The question is which of 16 crystals that contain silicon reaches a volume per atom of 16.3 Å³, give or take 0.6 Å³. Each candidate gets its own PBE calculation in VASP. For guidance, this is the known mean atomic mass of each candidate:

```
candidate,mean atomic mass (u)
Si3As2 (Cmmm),46.82
SiO (Pnma),22.04
SiB5 (P-3m1),13.69
CoSi (CsCl type),43.51
Sr4TmSi (R-3m),91.25
Si5C (Cmmm),25.41
Si3As2 (Pm-3m),46.82
BaGaSiCl (R3m),67.65
Hf2Si3 (P4/mmm),88.25
Si5C (P4/mmm),25.41
Si3Ge (Cmmm),39.22
Mg5SiN2 (Cmcm),22.20
Si2Br (cubic Laves),45.36
TbW2Si3 (R-3m),101.81
SiB2 (C2/m),16.57
CuSi (P4/mmm),45.82
```

Looking at earlier results for crystals that contain silicon, we see that a higher mean atomic mass usually comes with a larger volume per atom. That tells us where to look. We begin with SiB5 and get a volume per atom of 8.7 Å³. Since the result is below the target, we pick Si3Ge with its higher mean atomic mass of 39.22 u. That gives 16.1 Å³. This one meets the target of 16.3 Å³ within the tolerance, which makes it the crystal we were after.